The task is to find the biaxial strain in its plane that gives Sn3PbSe2S2 (single layer) a mean nearest-neighbour distance of 2.6530 Å, to within 0.0005 Å. The mean nearest-neighbour distance is calculated with PBEsol in VASP. The settings open to calculation are -1.5, -0.75, 0, +0.75 and +1.5 %.

At 0 %, the calculation yields 2.6574 Å. The result lies above the target. A single run cannot reveal the trend, so the next run is at -0.75 %. The value there is 2.6600 Å. The last two runs define a straight line. It meets the target at roughly +1.27 %, so the next run is at +1.5 %. The value is 2.6518 Å. The runs at 0 % and +1.5 % lie on either side of the target. We therefore calculate at +0.75 %, obtaining 2.6545 Å. The results for +0.75 % and +1.5 % enclose the target of 2.6530 Å. These two settings are adjacent among those available. Neither is close enough to the target. The better of the pair is +1.5 %, at 2.6518 Å. A straight line through both results crosses the target at roughly +1.17 %.